Here is the question. Which of these 10 crystals of space group P6_3/mcm has a band gap of 2.3 eV, within 0.1 eV? We calculate the band gap one candidate at a time, with rev-vdW-DF2 in VASP. We start from what earlier calculations give us. That is the mean nearest-neighbour distance of every candidate, listed below.

```
candidate,mean nearest-neighbour distance (Å)
FeI3,2.614
FeCl3,2.253
AlB2N3,1.520
InB2N3,1.566
ScB2N3,1.554
HfCl3,2.518
B2SbN3,1.573
CoBr3,2.394
Ga2InN3,1.887
CoCl3,2.239
```

Among crystals of space group P6_3/mcm, earlier results link the two properties. A larger mean nearest-neighbour distance mostly comes with a smaller band gap. That guides the next choice.

The search begins with CoBr3. Its band gap is 0.7 eV.

That is too low. So we want a crystal whose mean nearest-neighbour distance is smaller. We take InB2N3, with a mean nearest-neighbour distance of 1.566 Å. It gives 2.3 eV.

This is close enough to 2.3 eV. So this crystal is the one we wanted.